Here we search for the biaxial strain in the (11-20) plane at which the mean nearest-neighbour distance of SiGe (R3m) equals 2.385 Å to within 0.002 Å, using PBEsol in the unnamed code. The workflow supports runs at -0.5, 0, +0.5 and +1 % and at no other settings.

We start at −0.5 %, which gives 2.379 Å. So far the result is too low. We know that stretching a crystal usually moves its atoms apart, and that points the search toward 0 %. The run with 0 % gave 2.388 Å. The target of 2.385 Å lies between the results for −0.5 % and 0 %, which are neighbouring settings, but neither is within the tolerance. The closer one is 0 %, with 2.388 Å. A straight line between the two results reaches the target at about −0.17 %.